# On the mean nearest-neighbour distance of crystals of space group R3m and the choice of a crystal with a set value

Among 13 crystals of space group R3m, a crystal with a mean nearest-neighbour distance of 2.46 Å, within 0.03 Å, was sought by calculating the mean nearest-neighbour distance of one candidate after another with PBE in VASP.

The candidates are listed below together with their known mean atomic masses.

```
candidate    mean atomic mass (u)
HfSi6C7                        31
CaFe4CuO8                      32
AlIn3Sb3N                      94
YSc4Al2N7                      30
AlIn4Sb2As3                    95
Sn4Se7S                        88
Al3Ga2As4P                     55
Al2NiCu4                       52
AlIn6Sb3As4                    99
LuSc3AlN5                      41
TiZnSeC                        51
ScAuTeS                       100
Zn3PbTe2Se2                   102
```

Among crystals of space group R3m, a higher mean atomic mass has in earlier results mostly gone with a larger mean nearest-neighbour distance, which served as a guide in choosing the next candidate.

A calculation for AlIn6Sb3As4, the first candidate, yields 2.70 Å. As the value is above the target, Sn4Se7S is chosen next for its lower mean atomic mass of 88 u, and it gives 2.71 Å. The result for Sn4Se7S moved away from the target, contrary to the rule of thumb, which shows that the mean atomic mass is not the only factor. Since the value exceeds the target, the next candidate is Al3Ga2As4P, whose mean atomic mass is lower at 55 u. Its result is 2.45 Å. This crystal is therefore the one that was sought, and the search ended there.